Here we search for the biaxial strain in the (001) plane that gives Al3Sb2As (Imm2) a band gap of 0.924 eV, within 0.005 eV, using PBE in GPAW 26.7.0. The structures themselves were relaxed with LDA, not with the method used for the values. Keep in mind that runs can be done at 0, +0.8, +1.6 and +2.4 % and nowhere in between.

At 0 %, the first result is 1.029 eV.

The first result, taken at an end of the range, was too high. That leaves settings on one side only, so we go on with +1.6 %, which yields 1.009 eV.

The result moved toward the target but did not reach it. Going further, to +2.4 %, gives 0.922 eV.

This meets the target within the tolerance, and the search ends.

An interpolation between the runs puts exactly 0.924 eV at about +2.382 %.